# Strain along [100] under uniaxial stress needed to reach a target uniaxial stress for CoNi2Cu3Sn2 (Pm)

For CoNi2Cu3Sn2 (Pm), runs with PBEsol in VASP 6.6.1 search for the strain along [100] under uniaxial stress that brings the uniaxial stress to 1.544 GPa, within 0.400 GPa. Runs are possible only at -3, -1.5, +1.5 and +3 %.

At −3 %, the first run gives −3.839 GPa.
It is known that more stretching needs more tensile stress. With the current value too low, that points to +1.5 %, and the run there gives 1.793 GPa.
The target of 1.544 GPa is met within the tolerance, and the search is complete after two runs.
Between the runs, an interpolation places exactly 1.544 GPa at about +1.30 %.